**A crystal with a chosen minimum direct gap among films with (110) faces**

The question is which of 10 films with (110) faces has a minimum direct gap of 3.84 eV, to within 0.10 eV. We answer it with PBEsol calculations in the unnamed code, one candidate at a time.

Earlier calculations provide the mean nearest-neighbour distance for every candidate, as the following table shows.

| candidate | crystal structure | film | mean nearest-neighbour distance (Å) |
|---|---|---|---|
| Y2Si2O7(110) | C2/m | 16.1 Å | 1.7393 |
| Sr2ZnAsP(110) | Cmc2_1 | 16.3 Å | 2.6338 |
| LiF(110) | rock salt | 15.6 Å | 1.9557 |
| Mg3ZnO4(110) | P4/mmm | 10.6 Å | 2.0979 |
| GeSe2(110) | Pa-3 | 4.8 Å | 2.4071 |
| ZnTe(110) | zinc blende | 19.3 Å | 2.6043 |
| Cs2PtBr4F2(110) | – | 8 Å, F at the surface | 2.4674 |
| ZrO2(110) | P2_1/c | 7.3 Å | 2.0185 |
| Cu2SiS3(110) | Cmc2_1 | 10.9 Å | 2.1493 |
| In2SbAs(110) | I-42d | 8.9 Å | 2.6731 |

Among films with (110) faces, a larger mean nearest-neighbour distance mostly goes with a smaller minimum direct gap in earlier results. We use this trend to choose the next candidate.

Starting with Sr2ZnAsP(110), we find a minimum direct gap of 0.73 eV. This is too low, so we turn to a crystal with a smaller mean nearest-neighbour distance: Mg3ZnO4(110), with 2.0979 Å, gives 2.90 eV. The straight line through the last two results meets the target at a mean nearest-neighbour distance of about 1.8658 Å, so LiF(110), with 1.9557 Å, comes next. It gives 6.23 eV. A linear estimate from the last two points suggests a mean nearest-neighbour distance near 2.0578 Å. The closest remaining candidate is ZrO2(110), at 2.0185 Å, giving 3.80 eV. This crystal therefore matches the target of 3.84 eV, and the search stops after four runs.